Calculations with r2SCAN in VASP determine the share of P replaced by Sb that brings the formation energy of Nb2Cd3P4 (P-43m) to 0.0992 eV/atom within 0.0100 eV/atom. Only the settings 0, 25, 50, 75 and 100 % are available for runs.

The first run, at 100 %, gives 0.1968 eV/atom. With the value from the extreme setting too high, the search moves inward to 50 %, which gives 0.0312 eV/atom. The last two runs, joined by a straight line, put the target near 71 %. At 75 %, the closest setting available: 0.1055 eV/atom. The search is complete after three runs, as this result lies within tolerance.